Screening crystals that contain antimony for a target mean nearest-neighbour distance

Which of 11 crystals that contain antimony has a mean nearest-neighbour distance of 2.515 Å, within 0.010 Å? This was determined by calculating the mean nearest-neighbour distance of one candidate at a time in VASP with PBE.

Already known for each candidate is the mean atomic mass, as listed here:

| candidate | structure | mean atomic mass (u) |
|---|---|---|
| Ca8BiSb3O2 | Amm2 | 66.2 |
| AlInSbP | Pmm2 | 73.6 |
| Ga4In2Sb3As3 | P3m1 | 91.5 |
| Mg4CuBi2Sb3 | Pm | 94.4 |
| Al5Sb2As3 | Imm2 | 60.3 |
| Ga2InAuSb4 | Pm | 117.3 |
| Ni2SbPS2 | P2_1 | 55.7 |
| Al4InSb5 | R3m | 83.2 |
| Pb4Sb2O | I4/mmm | 155.5 |
| In6SbAs2P3 | P3m1 | 87.8 |
| NbSbTe5 | Pm | 121.8 |

Since earlier results for crystals that contain antimony show that a larger mean nearest-neighbour distance is mostly found together with a higher mean atomic mass, the candidates were chosen accordingly. The first candidate is Al4InSb5, for which a mean nearest-neighbour distance of 2.707 Å is obtained. To bring the result down, Ni2SbPS2 was tried, having a lower mean atomic mass of 55.7 u. It gives 2.288 Å. The linear estimate based on the last two points gives a mean atomic mass of about 70.6 u. Among the candidates not yet calculated, AlInSbP is closest at 73.6 u. It gives 2.550 Å. A straight line through the last two results puts the target at a mean atomic mass of about 71.2 u. Of the remaining candidates, Ca8BiSb3O2 comes nearest (66.2 u), and it gives 2.711 Å. Contrary to the rule of thumb, Ca8BiSb3O2 moved the result away from the target. Mean atomic mass alone does not decide the outcome, and the search goes on. As the result is above the target, Al5Sb2As3 was chosen next for its lower mean atomic mass (60.3 u). This gives 2.522 Å. The search therefore stops here, since this is the crystal that was sought.